Using MACE with MACE-MPA-0, we calculate the Young's modulus of 13 crystals of space group Pmc2_1 that contain oxygen, one at a time, looking for a value of 114 GPa within 5 GPa. For each candidate the formation energy is known from earlier work, and the values are shown below.

| candidate | formation energy (eV/atom) |
|---|---|
| ZrGeO4 | -2.511 |
| SrSc2NbO6 | -3.146 |
| CdCuGeO4 | -1.239 |
| InAgSnO4 | -1.279 |
| BaSc2ZrO6 | -3.387 |
| SrSc2HfO6 | -3.494 |
| ZrNbO4 | -2.992 |
| SrSc2ZrO6 | -3.451 |
| Zn2AgBiO4 | -0.965 |
| Mg2AgBiO4 | -1.612 |
| AlCdNO | -1.356 |
| ScNbO4 | -3.110 |
| MgZnO2 | -2.177 |

Among crystals of space group Pmc2_1 that contain oxygen, a higher formation energy has mostly gone with a lower Young's modulus in earlier results. This helps us decide which candidate to try. For SrSc2NbO6, the first candidate, the calculated Young's modulus is 158 GPa. Since the value is too high, we try MgZnO2, whose formation energy is higher at -2.177 eV/atom. The result is 117 GPa. That is within the tolerance, so the search ends here after two runs.